## Searching crystals that contain tin for a wanted formation energy

The question was which of 10 crystals that contain tin had a formation energy of −0.29 eV/atom, within 0.02 eV/atom. We calculated the formation energy one candidate at a time, with PBE+D3(BJ) in the unnamed plane-wave code.

The mean nearest-neighbour distance of every candidate was already known from earlier calculations. Here they are.

```
candidate   structure  mean nearest-neighbour distance (Å)
NbSn3Se8        P-6m2                               2.7376
ZrSnSe4          C2/m                               2.7001
HfSnSe4         P-3m1                               2.6964
PtSnSe2S2          Pm                               2.4832
ZnSnO2           Imma                               2.0711
NbSn2Se2S4       P3m1                               2.5752
MoSn3S8         P-6m2                               2.5595
VSnS4            C2/m                               2.4077
ZnCu2SnO4        P4mm                               1.9982
SnTeSe           P3m1                               2.8975
```

For crystals that contain tin, earlier data linked mean nearest-neighbour distance and formation energy. A larger mean nearest-neighbour distance mostly came with a higher formation energy. That guided which candidate we tried.

A first calculation on HfSnSe4 gave a formation energy of −0.84 eV/atom. This was too low. We picked SnTeSe, with a larger mean nearest-neighbour distance of 2.8975 Å. The result was −0.22 eV/atom. Too high. The next candidate needed a smaller mean nearest-neighbour distance. NbSn3Se8 had 2.7376 Å and gave −0.29 eV/atom. This crystal met the target of −0.29 eV/atom. The search ended.